Selecting from crystals that contain indium by mean nearest-neighbour distance

Calculations with PBEsol in VASP 6.6.1 were made, one candidate at a time, to find which of 10 crystals that contain indium reached a mean nearest-neighbour distance of 2.1949 Å, within 0.0200 Å.

The mean atomic mass of each candidate was already known and is listed in the following table.

| candidate | structure | mean atomic mass (u) |
|---|---|---|
| Ga2InSb2P | P3m1 | 88.13 |
| Mg3AlInO6 | R3m | 28.25 |
| Zr2InC | P6_3/mmc | 77.32 |
| InCuSeS | P-4 | 72.35 |
| In2CuAg | P-3m1 | 100.26 |
| InCuF4 | R-3m | 42.39 |
| AlInO3 | R3c | 37.96 |
| ZnInNiBi | P3m1 | 111.97 |
| InCd2CuS4 | I-42m | 66.43 |
| YSc3In3N7 | R3m | 47.59 |

Previous results for crystals that contain indium indicated that the mean atomic mass and the mean nearest-neighbour distance mostly rose together, with a higher mean atomic mass usually meaning a larger mean nearest-neighbour distance. This informed the selection.

1. The search began with Mg3AlInO6, which gave 1.9469 Å.
2. Since the result was too low, the next candidate was chosen with a higher mean atomic mass. This was YSc3In3N7 (47.59 u), which gave 2.2847 Å.
3. Based on a linear estimate from the last two results, the target corresponded to a mean atomic mass of about 42.45 u. Next came InCuF4, the nearest remaining candidate (42.39 u), which gave 2.1923 Å.

This crystal therefore matched the target of 2.1949 Å, and the search was complete after three runs.